The aim was a density of 3.51 g/cm³ for Al2SbP (R3m), within 0.01 g/cm³, by adjusting the biaxial strain in the (11-20) plane. All runs were PET-OMAD-S calculations in UPET 0.3.1. Bear in mind that the only settings available for runs are -2.4, -1.6, -0.8 and 0 %.

A first calculation at -1.6 % came out at 3.58 g/cm³.

So far the value had come out too high. As stretching a crystal usually lowers its density, the sensible next step was 0 %, and that run gave 3.51 g/cm³. That falls within the tolerance, so no further runs were needed.